For FeTe (NiAs type), the biaxial strain in the (11-20) plane is sought at which the mean nearest-neighbour distance amounts to 2.5548 Å, with a tolerance of 0.0009 Å. Calculations with PBEsol in GPAW 26.7.0 serve to find it. The settings open to calculation are restricted to -0.75, 0, +0.75 and +1.5 %.

A value of 2.5658 Å results from the first run, at 0 %. Because the current result is too high and stretching a crystal usually moves its atoms apart, the search proceeds to -0.75 %. The value found there is 2.5545 Å. With this result the target of 2.5548 Å is reached within the tolerance, and the search is ended. By interpolation between the calculated points, exactly 2.5548 Å would be obtained at about -0.730 %.